**Locating a wanted longitudinal speed of sound among crystals that contain cadmium**

To find a longitudinal speed of sound of 4.92 km/s, within 0.06 km/s, among 11 crystals that contain cadmium, we evaluate the candidates one at a time with Stillinger-Weber in LAMMPS 22 Jul 2025.

The following table gives the known mean atomic mass of all candidates.

| candidate | mean atomic mass (u) |
|---|---|
| Zn5Cd3S8 (Pm) | 57.54 |
| Cd4Te3S (Pmm2) | 108.06 |
| Cd8Te3Se4S (R3m) | 101.88 |
| ZnCd2S3 (P3m1) | 64.40 |
| ZnCdTe2 (Pmc2_1) | 108.25 |
| ZnCd2HgSe4 (Pm) | 100.83 |
| Zn2Cd2TeSe3 (Fmm2) | 90.01 |
| CdZnS2 (P-4m2) | 60.48 |
| Zn3CdTe2SeS (Pmm2) | 84.35 |
| Zn5CdSe3S3 (Cm) | 64.37 |
| Zn2Cd2SeS3 (Cm) | 66.34 |

Earlier results for crystals that contain cadmium show that those with a higher mean atomic mass mostly have a lower longitudinal speed of sound, and this guides the choice of the next candidate.

For the first candidate, ZnCdTe2, the calculation gives 3.58 km/s.

The result falls short of the target. We turn to a crystal with a lower mean atomic mass, Zn2Cd2SeS3 with 66.34 u, and obtain 4.96 km/s.

This crystal is the one the search looks for, so the search ends.